# Finding a suitable electron affinity among films with (001) faces

The aim is to find, among 14 films with (001) faces, a crystal with an electron affinity of 3.502 eV, allowing 0.100 eV. Calculations with HSE06@PBE in GPAW 26.7.0 are done for one candidate after another. The structures used here had previously been relaxed with PBEsol.

For each candidate, the table below lists the band gap obtained in earlier calculations.

```
candidate        crystal structure                     film  band gap (eV)
ZnP2(001)                 P4_12_12                   13.8 Å           2.19
KNa2SbS4(001)                I-42m                    7.8 Å           3.49
CsCl(001)                rock salt                    3.4 Å           5.61
Na3PS4(001)                      –   14 Å, S at the surface           3.56
Cs2AgAuCl4(001)                  –  11 Å, Au at the surface           2.76
CsSbO2(001)                   C2/c                    9.4 Å           3.49
SrWO4(001)                  I4_1/a                    8.9 Å           6.33
Zr3Sn2O10(001)                   –   8 Å, Sn at the surface           3.26
Si2Te3O10(001)                   –   9 Å, Si at the surface           4.93
Na5Br2Cl3(001)                C2/m                   12.8 Å           5.68
Ba2SnO4(001)                I4/mmm                   13.3 Å           3.94
PbTe(001)                rock salt                   16.1 Å           1.10
ZnSnO3(001)                   C2/m                   17.6 Å           3.00
Sr2Ca3Cl10(001)                  –  10 Å, Sr at the surface           5.97
```

Among films with (001) faces, a larger band gap has mostly gone together with a smaller electron affinity in earlier results, and the search makes use of this.

A first calculation on Na3PS4(001) yields 2.899 eV. Since the value is too low, we move to a crystal with a smaller band gap, namely ZnSnO3(001) at 3.00 eV. Its result is 6.124 eV. Being above the target, this result leads us to KNa2SbS4(001), which has a larger band gap of 3.49 eV. The calculation returns 3.478 eV. Since this result falls within the tolerance, this is the crystal that was sought, found after three runs.